Among 10 crystals of space group Imm2 that contain sulfur, one with a transverse speed of sound of 2.464 km/s, within 0.060 km/s, is sought. Candidates are calculated one at a time with PET-OMat-S in UPET. The following table gives, for each candidate, the volume per atom obtained in earlier calculations.

| candidate | volume per atom (Å³) |
|---|---|
| Hg7SeS6 | 27.5 |
| Be4CdSe4S | 18.9 |
| In2Se2S | 30.2 |
| Cd3TeSeS | 30.6 |
| Zn3SeS2 | 21.3 |
| Mg3TeSeS | 27.9 |
| Cd5TeSe3S | 30.3 |
| Nb2GeS | 16.9 |
| Mg4CdSe4S | 26.8 |
| Hg5TeSe2S2 | 30.4 |

For crystals of space group Imm2 that contain sulfur, earlier results show that a larger volume per atom mostly goes with a lower transverse speed of sound, and this guides the choice.

1. For Hg5TeSe2S2, the first candidate, the transverse speed of sound comes out as 1.364 km/s.
2. This result is too low, so a crystal with a smaller volume per atom is taken next: Zn3SeS2, with a volume per atom of 21.3 Å³. It gives 2.673 km/s.
3. Since the result lies above the target, the next candidate should have a larger volume per atom. The choice is Mg4CdSe4S (26.8 Å³), giving 2.141 km/s.

After three runs, the search closes without a match. The guiding rule and the data gathered point to a volume per atom between 21.3 Å³ and 26.8 Å³, but none of the remaining candidates lies there. The nearest value obtained was that of Zn3SeS2, at 2.673 km/s.